Using Quantum ESPRESSO with PBE, we calculate the band gap of 9 crystals that contain indium one at a time, until one reaches 0.419 eV within 0.080 eV. The crystal structures used here had been relaxed beforehand with PBEsol. For every candidate the mean atomic mass is known in advance, as listed below.

```
candidate    structure  mean atomic mass (u)
ScTaInC         P6_3mc                 88.18
GaInSb2            R3m                107.02
AlIn2SbP2         Imm2                 73.39
InAgTeS     I2_12_12_1                 95.59
InTlS2            R-3m                 95.83
AlInO3        P6_3/mmc                 37.96
La2ScIn9         P-3m1                113.01
Ga4InSbAs4         R3m                 81.52
KInS2             R-3m                 54.51
```

In earlier results for crystals that contain indium, crystals whose mean atomic mass is higher mostly have a band gap that is smaller. This gives us a reasonable order in which to try the candidates. We start the search with La2ScIn9 and obtain 0.000 eV. The result is below the target. We therefore choose a candidate with a lower mean atomic mass, namely GaInSb2 at 107.02 u, and obtain 0.000 eV. We are below the target, and a crystal with a lower mean atomic mass comes next: InTlS2, at 95.83 u. Its result is 0.452 eV. Since this falls within the tolerance, this crystal is the answer, found after three runs.